This search goes through 9 crystals of space group R-3m that contain nitrogen to find one with a mean nearest-neighbour distance of 2.7375 Å, within 0.0300 Å. Candidates are calculated one by one with PBEsol, using CP2K 2026.2.

The mean atomic mass is known for all candidates and is given below.

| candidate | mean atomic mass (u) |
|---|---|
| ZrRuN2 | 55.08 |
| Ba2N | 96.22 |
| RbN3 | 31.87 |
| LiN3 | 12.24 |
| ZrWN2 | 75.77 |
| NaN3 | 16.25 |
| KN3 | 20.28 |
| ZrVN2 | 42.55 |
| ZrNbN2 | 53.04 |

For crystals of space group R-3m that contain nitrogen, earlier results give a useful rule: when the mean atomic mass is higher, the mean nearest-neighbour distance is mostly larger too. The choice below follows this rule. Candidate 1 is ZrWN2, with a calculated mean nearest-neighbour distance of 2.1885 Å. The value is short of the target, so a crystal with a higher mean atomic mass comes next. For Ba2N, with 96.22 u, the result is 2.7561 Å. No further crystals need to be checked, because this result is within the tolerance. This crystal is the one that was looked for.